The aim here is to find the pressure at which BaSnN3 (cubic perovskite) has a lattice parameter a of 4.302 Å, give or take 0.004 Å. Each run uses PBE in SIESTA. Runs can be done only at 0, 1.5, 3 and 6 GPa, and at no other settings.

At 0 GPa, the first result is 4.339 Å.

1.5 GPa comes next, because the value is too high and pressure usually shortens the lattice parameters. This run gives 4.319 Å.

The last two runs, joined by a straight line, suggest about 2.8 GPa. At 3 GPa, the nearest setting on offer, the result is 4.299 Å.

This is close enough to 4.302 Å, and the search ends.